At which biaxial strain in the (110) plane does the volume per atom of Zn2HgSn3P6 (P-4m2) reach 24.63 Å³, within 0.05 Å³? Calculations with PW91 in SIESTA answer this. Runs are possible only at -2, -1, 0, +1 and +2 %.

First run: +2 %. Result: 25.09 Å³.

The current value is too high. Physics tells us that stretching a crystal usually gives it more volume. This points to 0 %, which gives 24.63 Å³. The result is close enough to 24.63 Å³. The search ends after two runs.